Which of 11 crystals of space group Pm-3m that contain selenium has a formation energy of −2.2011 eV/atom, within 0.0600 eV/atom? The formation energy is calculated with PET-MAD-S 1.6 in UPET, one candidate at a time.

The table below gives the known mean atomic mass of every candidate.

```
candidate  mean atomic mass (u)
Ca3SnSe4                     69
Ca4TeSe3                     66
SnPb3SeS3                   114
Pb4TeSe3                    149
Y4PSe3                       78
Sr3GeSe4                     81
Li3TlSe3                     66
Pb4SeS3                     125
GePb3Se4                    126
Lu4Se3S                     121
CaSn3Se4                     89
```

Earlier results for crystals of space group Pm-3m that contain selenium show that those with a higher mean atomic mass mostly also have a higher formation energy, and this guides the choice among the candidates.

The first candidate is Sr3GeSe4, whose formation energy comes out as −1.7932 eV/atom.

Too high, then. Moving to a lower mean atomic mass leads to Ca4TeSe3 (66 u), for which the calculation returns −2.1958 eV/atom.

That matches the target of −2.2011 eV/atom, so this crystal is the one being looked for.